For ZrN (rock salt), the biaxial strain in the (110) plane that gives a volume per atom of 12.505 Å³, within 0.030 Å³, is sought with SevenNet-l3i5 calculations in SevenNet 0.13.0. The search is limited to runs at 0, +1.5, +3 and +4.5 %.

The search starts at +4.5 % and gets 12.964 Å³. Because stretching a crystal usually gives it more volume, a value that is too high points to +3 %. That setting gives 12.727 Å³. On a straight line through the last two points, the target lies at about +1.6 %. A run at the nearest setting, +1.5 %, gives 12.501 Å³. The result lies within tolerance, and the search is complete after three runs.